The aim is to find the strain along [100] under uniaxial stress at which the uniaxial stress of InBr (Cmcm) reaches 0.273 GPa, to within 0.030 GPa. This is answered with rev-vdW-DF2 calculations in VASP 6.6.1. The set of permitted settings is limited to -2, -1, +1 and +2 %, and any run must use one of these.

The first run, at −2 %, gives −0.266 GPa.
The value so far is too low. Since more stretching needs more tensile stress, the next setting lies on the side this indicates, and +1 % gives 0.135 GPa.
The last two points, joined by a straight line, meet the target at around +2.0 %. Taking the nearest available setting, +2 %, the result is 0.277 GPa.
This falls within tolerance, so the search is complete after three runs.